**Finding the pressure that gives TlSnF3 (cubic perovskite) the wanted volume per atom**

The question was at which pressure the volume per atom of TlSnF3 (cubic perovskite) comes to 18.8 Å³, within 0.1 Å³. I answered it by calculations with PBEsol in ABINIT 10.8.3. The calculations can only be carried out at 0, 1.5, 3 and 4.5 GPa, so the answer is limited to these settings.

The starting point was 1.5 GPa, where the result was 19.3 Å³.
It is known that pressure lowers the volume per atom. As the value was too high, the next run used 4.5 GPa, and the result was 18.3 Å³.
The last two runs, joined by a straight line, suggest about 3.0 GPa. At 3 GPa, the nearest setting available, the result was 18.8 Å³.
As this is within the tolerance, no further runs were needed. The search took three runs in total.